Finding the share of Bi replaced by Sb that sets the lattice parameter a of Bi6Te3Se4S2 (P-1)

The target is a lattice parameter a of 7.2416 Å for Bi6Te3Se4S2 (P-1), with a tolerance of 0.0090 Å. The share of Bi replaced by Sb is varied, and each setting is calculated with rev-vdW-DF2 in VASP. Only the values 0, 33.3, 50, 83.3 and 100 % can be sampled in the calculations.

A first run at 100 % yields 7.1277 Å.

Run one used the outermost setting, and the value came out too low. The remaining settings are all on one side. The search moved to 83.3 %. This run gave 7.1683 Å.

The last two runs, joined by a straight line, point to about 53 %. At 50 %, the nearest available setting, the result is 7.2422 Å.

This is within the tolerance of the target. The search ends here.